## Setting pressure so that B6PN5 (P-62m) has the wanted lattice parameter c

rev-vdW-DF2 calculations in VASP are used to find the pressure at which B6PN5 (P-62m) has a lattice parameter c of 6.25 Å, to within 0.03 Å. Only the settings 0, 1.5, 3, 4.5 and 6 GPa are open for runs.

First run at 0 GPa: 6.64 Å.
So far the result is too high. Because pressure usually shortens the lattice parameters, the search moves to 3 GPa. The result there is 6.23 Å.
This meets the target within the tolerance, and no further runs are needed.
By interpolation, 6.25 Å exactly would fall at about 2.85 GPa.